### Selection of a crystal with a target effective hole mass from crystals that contain aluminium

The target is an effective hole mass of 0.942 mₑ, within 0.030 mₑ, among 11 crystals that contain aluminium. The effective hole mass is obtained for one candidate at a time from r2SCAN+D3(BJ) calculations in GPAW. Earlier calculations provide the minimum direct gap for each candidate, as given in the following table.

```
candidate   structure  minimum direct gap (eV)
Al2TeSe        P6_3mc                     1.85
Al4As3P         I-42m                     1.81
Al3BAs2P2        P3m1                     0.98
AlTe             C2/m                     1.97
Al3AsP2          Imm2                     1.92
Al6Te2Se3S         Cm                     1.56
AlB5N6          P-62m                     4.44
AlGaSeS          P3m1                     2.16
Al2GaP3         I-4m2                     2.19
Al2SeS            R3m                     2.85
AlCl3            C2/m                     5.86
```

In earlier results for crystals that contain aluminium, the minimum direct gap and the effective hole mass mostly rise together: a larger minimum direct gap goes with a larger effective hole mass. This is used to select candidates. For AlTe, the first candidate, the calculated effective hole mass is 0.547 mₑ. As the value falls short of the target, the next candidate is chosen with a larger minimum direct gap. This is AlB5N6 (4.44 eV), which yields 0.950 mₑ. This crystal is therefore the one sought, and the search ends.